We determine the biaxial strain in the (001) plane for which the strain normal to the plane of Ti3Au (Pm-3n) equals -1.372 % within 0.100 %, and we do so by running PET-MAD-S 1.6 calculations in UPET. The calculations are possible at -2, -1, +1 and +2 % and at no other setting.

The first run, at -1 %, gives 0.639 %. So far the result is too high. We know that a crystal that is stretched in a plane usually gets thinner across it. This points to +1 %, which yields -0.649 %. Drawing a straight line through the last two results, we place the target at about +2.1 %. At +2 %, the nearest setting we can use, the result is -1.308 %. Since the value is within the tolerance, the search ends.